# Biaxial strain in the (0001) plane needed to reach a target band gap in Al3GaO6 (R-3)

For Al3GaO6 (R-3), the question is which biaxial strain in the (0001) plane gives a band gap of 4.636 eV, within 0.030 eV. Calculations with PBEsol, run in FLEUR MaX-R8.1, are used to answer it. All structures were first relaxed with PBE. Only then were the listed properties calculated, with a different method. Calculations are available only at the following settings: -1, 0, +1 and +2 %.

At 0 %, the starting point, the result is 4.449 eV.

Too low so far. A second point is needed to see the direction, and the run at +2 % gives 3.957 eV.

Drawing a straight line through the last two points gives about -0.8 % for the target. The nearest setting we can use is -1 %. It gives 4.628 eV.

The value is within the tolerance, which completes the search after three runs.